### InBSbN (Cm): finding the pressure that gives a chosen Fermi velocity

At which pressure does the Fermi velocity of InBSbN (Cm) come to 7.08 ×10⁵ m/s, within 0.01 ×10⁵ m/s? I answered this with LDA calculations in SIESTA. The available settings are 0, 0.5, 1 and 1.5 GPa. No runs are possible between or beyond these values.

My first run was at 1.5 GPa. It gave 7.21 ×10⁵ m/s. The first run, made at the limit of the available settings, produced a value that was too high. All remaining candidates therefore lay on one side of it, and of these I took 1 GPa, which gave 7.16 ×10⁵ m/s. The last two runs put the target at about 0.20 GPa on a straight line. At 0 GPa, the nearest available setting, I got 6.99 ×10⁵ m/s. Following a straight line through the last two runs leads to about 0.53 GPa. The nearest available setting, 0.5 GPa, gave 7.08 ×10⁵ m/s. Since this lies within the tolerance, no further runs were needed. The search took four runs in total.